Here, PBEsol calculations in VASP locate the biaxial strain in the (001) plane that gives MgPb2SeS2 (Imm2) a volume per atom of 23.440 Å³ to within 0.090 Å³. Runs are possible at -4.5, -3, -1.5 and 0 % only.

The first run, at -4.5 %, gives 22.739 Å³.

The current value is too low. It is known that stretching a crystal usually gives it more volume. This points the search to -3 %, and the run there gives 23.175 Å³.

A linear estimate from the last two runs puts the target near -2.1 %. The run at -1.5 %, the closest setting available, gives 23.622 Å³.

No available setting meets the target of 23.440 Å³. It lies between the results for the neighbouring settings -3 % and -1.5 %, neither of which comes close enough. The nearer one, -1.5 %, gives 23.622 Å³, and linear interpolation places the target near -2.1 %.